Goal: find the biaxial strain in the (0001) plane at which Re (hcp) has a strain normal to the plane of −0.926 % (±0.200 %). All runs used PBE in SIESTA. Runs are only available at -2.4, -1.2, +1.2 and +2.4 %.

A first run at +2.4 % gives −1.681 %. A crystal that is stretched in a plane usually gets thinner across it. With the current value too low, that points to +1.2 %, and the run there gives −0.861 %. That meets the target of −0.926 % within the tolerance, so no further runs are needed.